Among 10 crystals that contain aluminium, one with a Young's modulus of 325 GPa, within 10 GPa, is sought. Calculations with PBE in the unnamed plane-wave code are run one candidate at a time.

For each candidate, earlier calculations provide the formation energy. These values are given in the table.

<table>
<tr><th>candidate</th><th>structure</th><th>formation energy (eV/atom)</th></tr>
<tr><td>Mg2Al3InS8</td><td>R-3m</td><td>-1.09</td></tr>
<tr><td>BaHfAl2O6</td><td>P4/mmm</td><td>-2.81</td></tr>
<tr><td>Al4SbAs2P</td><td>P-42m</td><td>-0.41</td></tr>
<tr><td>Sc4AlInN6</td><td>C2/m</td><td>-1.33</td></tr>
<tr><td>Al3In3Sb2AsP3</td><td>Pmm2</td><td>-0.28</td></tr>
<tr><td>YSc4AlN6</td><td>C2/m</td><td>-1.63</td></tr>
<tr><td>Y2Al8Co</td><td>P4/mmm</td><td>-0.46</td></tr>
<tr><td>LuAl3O6</td><td>R3</td><td>-3.03</td></tr>
<tr><td>Sr4NbAlO8</td><td>C2/m</td><td>-2.91</td></tr>
<tr><td>YAl5N6</td><td>C2/m</td><td>-1.11</td></tr>
</table>

For crystals that contain aluminium, earlier results link the formation energy and the Young's modulus. A higher formation energy mostly means a lower Young's modulus. The choice of candidates follows this rule. The search begins with Y2Al8Co. Its Young's modulus is 159 GPa. This is under the target. Next is YSc4AlN6, with a lower formation energy of -1.63 eV/atom. The result is 326 GPa. The value fits the target within the tolerance. The search ends after two runs.